The aim here is to find the pressure at which Y3ZnTlP4 (P-43m) has a mean nearest-neighbour distance of 2.665 Å, within 0.002 Å. The calculations use BLYP in VASP. The available runs cover 0, 1, 2 and 3 GPa, and nothing in between or beyond.

A first calculation at 0 GPa comes out at 2.676 Å.

The value so far is too high. Since pressure usually brings the atoms closer together, the next setting to try is 1 GPa, which gives 2.664 Å.

That counts as a match for the target, and the search ends here after two runs.